Question: which of 10 crystals of space group Cm has a density of 8.9 g/cm³, within 0.2 g/cm³? The density is calculated one candidate at a time with PBEsol in VASP 6.6.1. Each candidate's mean atomic mass is known in advance, as follows:

```
candidate	mean atomic mass (u)
Zn4Be2Te2Se3S	67.0
Al2GaBP4	32.3
TaSi5Ge3C3	47.9
AlIn4SbAs5P	84.5
Ni7PtSiGe7	71.4
Hf2CoNi3Si4	70.4
ZrSeS	67.4
LiBSe2	43.9
Sc2Al2GaInN6	34.4
Hf3TiZnAu	140.9
```

Among crystals of space group Cm, a higher mean atomic mass has mostly gone with a higher density in earlier results. The search uses this to pick candidates.

1. First candidate: Sc2Al2GaInN6, density 4.5 g/cm³.
2. Too low. Ni7PtSiGe7, whose mean atomic mass is 71.4 u, is higher in mean atomic mass and gives 8.9 g/cm³.

This crystal meets the target within the tolerance. The search stops here.